**Volume per atom of C (P6_3/mmc) as a function of biaxial strain in the (0001) plane**

A target volume per atom of 5.52 Å³, with a tolerance of 0.01 Å³, is set for C (P6_3/mmc). The required biaxial strain in the (0001) plane is located by calculations with revPBE+D3(BJ) in CP2K. Only the settings -0.8, 0, +0.8 and +1.6 % are available for runs.

The initial calculation is performed at 0 % and yields 5.60 Å³. The value obtained so far is too high. Since stretching a crystal usually gives it more volume, -0.8 % was run next, and 5.52 Å³ was obtained. This is within the tolerance, and the search ends after two runs.